The search determines the biaxial strain in the (001) plane at which the band gap of Si4SnC5 (Imm2) reaches 0.72 eV to within 0.03 eV, using PBE calculations in GPAW. The computed data cover only the settings -4.5, -3, -1.5 and 0 %.

A first calculation at 0 % yields 0.91 eV. With the first run at the end of the range already too high, the remaining candidates lie on one side. Of these, −3 % comes next and gives 0.52 eV. A linear estimate places the target at about −1.5 %. The run at the nearest setting, −1.5 %, yields 0.72 eV. The target of 0.72 eV is thus met within the tolerance.

The table below gives every run in sequence.

```
strain (%)  band gap (eV)
0                    0.91
−3                   0.52
−1.5                 0.72
```